### Tuning the share of Ru replaced by Pd to reach a chosen lattice parameter c for AgIrRu2 (Pmmm)

Task: find the share of Ru replaced by Pd that gave AgIrRu2 (Pmmm) a lattice parameter c of 5.680 Å, to within 0.002 Å. The calculations were done with PBE in VASP. The available settings were 0, 6.25, 12.5 and 25 %, and no calculations were made between or beyond them.

Starting at 12.5 %, we found 5.654 Å. Too low, but one run alone did not reveal which way to move. A run at 0 % followed and gave 5.642 Å. The direction had been wrong. A run at 25 %, on the other side, gave 5.681 Å. With 5.681 Å at 25 %, the target of 5.680 Å was met after three runs.